Searching crystals of space group Pm for a target minimum direct gap

Among 10 crystals of space group Pm, we look for a minimum direct gap of 0.501 eV within 0.060 eV, computing each candidate with PBE+D3(BJ) in Quantum ESPRESSO. Each candidate comes with a known mean atomic mass, as listed here:

| candidate | mean atomic mass (u) |
|---|---|
| Bi4Se5S | 126.28 |
| Bi2Sb2Te3Se3 | 128.12 |
| GeSnSe2S2 | 68.90 |
| MgZn2Sn3O6 | 50.60 |
| Sb4Te3Se3 | 110.68 |
| In4Se3S | 91.03 |
| Bi2Sb2TeSe3S2 | 109.01 |
| NaSbBr2Cl2 | 62.58 |
| Sb4S4I3Br | 89.66 |
| BiSb3Te4Se2 | 124.26 |

Among crystals of space group Pm, a higher mean atomic mass has mostly gone together with a smaller minimum direct gap in earlier results, and the search makes use of this.

We begin with NaSbBr2Cl2 and find 2.171 eV. To lower the result, we pick Bi2Sb2Te3Se3, whose mean atomic mass is higher at 128.12 u. The calculation gives 0.220 eV. A straight line through the last two results puts the target at a mean atomic mass of about 118.68 u. Among the remaining candidates BiSb3Te4Se2 comes nearest (124.26 u), and it gives 0.239 eV. Too low. Next comes Sb4Te3Se3, with a lower mean atomic mass of 110.68 u. We obtain 0.485 eV. With 0.485 eV, Sb4Te3Se3 reaches the target of 0.501 eV. We stop after four runs.